At which strain along [0001] under uniaxial stress does the transverse strain of Co2NiSi6 (P-3m1) reach 0.672 %, within 0.060 %? This is answered by calculations with PBE in VASP. The setting can take only the values -2.4, -1.2, +1.2 and +2.4 %, and each run uses one of these.

At +2.4 %, the starting point, the result is -0.481 %. The value so far is too low. Since a crystal that is stretched in one direction usually shrinks across it, the next setting is -1.2 %, which gives 0.304 %.

A straight line through the last two runs reaches the target at about -2.9 %. The nearest available setting is -2.4 %, which gives 0.632 %. This agrees with the target of 0.672 % to within the tolerance, which ends the search after three runs.

All runs described above are collected in the following table in the order of execution.

```
strain (%)  transverse strain (%)
2.4                        -0.481
-1.2                        0.304
-2.4                        0.632
```